# Tuning the mean nearest-neighbour distance of VAl (WC type) through the biaxial strain in the (0001) plane

In this exercise we ask at which biaxial strain in the (0001) plane the mean nearest-neighbour distance of VAl (WC type) reaches 2.704 Å, within 0.001 Å. We answer the question with PBEsol calculations in Quantum ESPRESSO. For this task, the runs have been set up at 0, +1.5, +3 and +4.5 % and at no other settings.

A first run at 0 % gives a value of 2.695 Å. Since the value is too low and stretching a crystal usually moves its atoms apart, there is no need to test settings on the other side. The next run, at +3 %, produces 2.701 Å.

The linear estimate based on the last two runs is about +4.5 %. Since +4.5 % is the nearest setting we have, we run there and find 2.704 Å. This lies within the tolerance of the target, so the search ends here.